Finding the biaxial strain in the (0001) plane that gives MoSe2 (P6_3/mmc) a chosen density

We look for the biaxial strain in the (0001) plane that gives MoSe2 (P6_3/mmc) a density of 7.11 g/cm³, to within 0.02 g/cm³. Each run is a PET-OMat-S+D3(BJ) calculation in UPET 0.3.1. The choice of settings is fixed. Calculations can be done at -2, -1, 0, +1 and +2 %, and at no other values.

At −2 %, the first run gives 7.32 g/cm³. We know that stretching a crystal usually lowers its density. The current value is too high. This points to −1 % as the next setting. The result is 7.21 g/cm³. Next comes a linear estimate. The last two runs point to about −0.1 %. At 0 %, the closest setting, the result is 7.10 g/cm³. This is within the tolerance. The search ends.